This search looked among 8 crystals of space group Cmcm for one with a longitudinal speed of sound of 7.8 km/s, within 0.2 km/s, calculating one candidate after another with MACE-MPA-0 in MACE 0.3.16. The candidates, with their volume per atom from earlier calculations, were as follows.

\begin{tabular}{lr}
\hline
candidate & volume per atom (Å³) \\
\hline
Li4SiO4 & 9.47 \\
CsYHgS3 & 30.07 \\
YRe2GeC & 16.21 \\
HfSi2 & 16.12 \\
BaCaTi2O6 & 12.41 \\
VCdO3 & 17.05 \\
Hf2ZnO5 & 13.76 \\
SnSbClO2 & 18.49 \\
\hline
\end{tabular}

The candidates were ordered using earlier results for crystals of space group Cmcm: in those, a larger volume per atom mostly meant a lower longitudinal speed of sound.

1. The first candidate was YRe2GeC, with a longitudinal speed of sound of 4.5 km/s.
2. Since the value fell short of the target, Li4SiO4, with its smaller volume per atom of 9.47 Å³, was taken next, giving 8.3 km/s.
3. By a straight line through the last two points, the target lay at a volume per atom of about 10.36 Å³. Among the remaining candidates BaCaTi2O6 was nearest (12.41 Å³) and gave 7.8 km/s.

This was the crystal that was sought, and the search stopped after three runs.